### A search over the strain along [001] under uniaxial stress for a target volume per atom in SiGe3 (C2/m)

The question here is at which strain along [001] under uniaxial stress the volume per atom of SiGe3 (C2/m) reaches 22.442 Å³, within 0.030 Å³. Calculations with r2SCAN in the unnamed plane-wave code answer it. One thing to be aware of is that the setting cannot be varied freely. Runs are possible at 0, +1, +2 and +3 % and at no other values.

The first run, at +2 %, gives 22.354 Å³. The current result is too low, and stretching a crystal usually gives it more volume. Putting those two together, the next setting to try was +3 %. It gave 22.499 Å³. No setting hits the target. The results for +2 % and +3 %, which are neighbours in the range, bracket 22.442 Å³, but neither is within the tolerance. The closer of the two is +3 %, at 22.499 Å³. A straight line between them reaches 22.442 Å³ at about +2.6 %.